Which of 8 crystals that contain tungsten has a maximum zone-centre phonon frequency without LO shift of 231.51 cm⁻¹, within 20.00 cm⁻¹? The maximum zone-centre phonon frequency without LO shift is calculated with PET-OMat-S in UPET 0.3.1, one candidate at a time.

Earlier calculations give the volume per atom of each candidate:

```
candidate  structure  volume per atom (Å³)
NaW3O9        P6/mmm                  14.5
W4MoN5         P-6m2                  10.3
Re2W            Fmmm                  15.5
ZrTa2W2C5       Imm2                  11.2
Ta2WMo3       P4/mmm                  16.5
Al3W          I4/mmm                  15.2
Cr2WMoN2        P4mm                  10.7
Hf2TiWO8          Pm                  12.1
```

For crystals that contain tungsten, earlier results link a larger volume per atom to a lower maximum zone-centre phonon frequency without LO shift in most cases. The choice of the next candidate follows this trend.

1. The search starts with NaW3O9, which gives 665.87 cm⁻¹.
2. This is too high, so the next candidate has a larger volume per atom: Ta2WMo3, at 16.5 Å³. It gives 243.75 cm⁻¹.

This is the crystal that was looked for, and the search stops here.